Using r2SCAN in the unnamed code, we search for the strain along [1-100] under uniaxial stress at which Si3N4 (P31c) has a mean nearest-neighbour distance of 1.721 Å, to within 0.001 Å. Calculations are available only at -3, -2, -1 and 0 %.

The calculation at −3 %, the starting point, gives 1.718 Å. The value so far is too low. Since stretching a crystal usually moves its atoms apart, the next run used −1 %, which gave 1.724 Å. From the last two runs, a linear estimate puts the target at about −2.0 %. The closest available setting is −2 %, which gives 1.721 Å. The target of 1.721 Å is thus met within the tolerance, and the search stops here.